There are 10 lanthanum-doped crystals to choose from. We look for one with a substitution energy of 4.673 eV, within 0.200 eV, calculating one candidate at a time with HSE06 in the unnamed plane-wave code. Earlier calculations give the distance to the site's neighbours of every candidate. These values are collected in the following table.

| candidate | crystal structure | defect | mean distance to neighbours (Å) |
|---|---|---|---|
| BaGa6Ir | P4/mmm | La-doped, cell of 32 atoms | 3.4202 |
| TiN | rock salt | La-doped, cell of 54 atoms | 2.3293 |
| SrPt2Si | P6_222 | La-doped, cell of 36 atoms | 3.5133 |
| MoN | P6_3mc | La-doped, cell of 32 atoms | 2.3903 |
| Ba2Nb5O9 | P4/mmm | La-doped, cell of 32 atoms | 2.8487 |
| SrSc2O4 | Cmcm | La-doped, cell of 42 atoms | 2.4686 |
| Ca3As2P | P-62m | La-doped, cell of 36 atoms | 3.0047 |
| LiNbO3 | R3c | La-doped, cell of 40 atoms | 2.3420 |
| Sc2O3 | C2/m | La-doped, cell of 30 atoms | 2.3774 |
| YC2 | I4/mmm | La-doped, cell of 24 atoms | 2.7163 |

Among lanthanum-doped crystals, a larger distance to the site's neighbours has in earlier results mostly gone together with a lower substitution energy. The search draws on this tendency.

The first candidate is La-doped MoN. Its substitution energy comes out as 2.497 eV. The result falls short of the target. We therefore turn to La-doped LiNbO3, whose distance to the site's neighbours of 2.3420 Å is smaller. Its value is 4.816 eV. This meets the target of 4.673 eV within the tolerance. The crystal sought has been found after two runs.